# A search among crystals of space group P-3m1 for a chosen maximum zone-centre phonon frequency without LO shift

This search looks among 12 crystals of space group P-3m1 for a maximum zone-centre phonon frequency without LO shift of 621 cm⁻¹ within 20 cm⁻¹. Candidates are taken one by one, and each is calculated with MACE-MPA-0 in MACE 0.3.16. The mean nearest-neighbour distance of each candidate is known from earlier calculations and is listed in the table below.

| candidate | mean nearest-neighbour distance (Å) |
|---|---|
| Al3GaCu4O8 | 1.89 |
| ZrHf2C2N | 2.29 |
| CrAuS2 | 2.52 |
| AlGaAg2O4 | 2.02 |
| In3Ir2 | 2.74 |
| YScFe2O6 | 2.04 |
| ZrNbC2 | 2.32 |
| NbAlTe2 | 2.90 |
| SrZrAl2O6 | 1.93 |
| Cu5Pt | 2.57 |
| NiCu3Pt2 | 2.60 |
| Y2PTe2O | 2.66 |

For crystals of space group P-3m1, earlier results suggest that the maximum zone-centre phonon frequency without LO shift is mostly lower where the mean nearest-neighbour distance is larger. We use this as a guide. We start with Cu5Pt, which gives 239 cm⁻¹. Because the last result is too low, the next choice is YScFe2O6, a crystal with a smaller mean nearest-neighbour distance (2.04 Å). It gives 623 cm⁻¹. YScFe2O6 meets the target with 623 cm⁻¹, after two runs.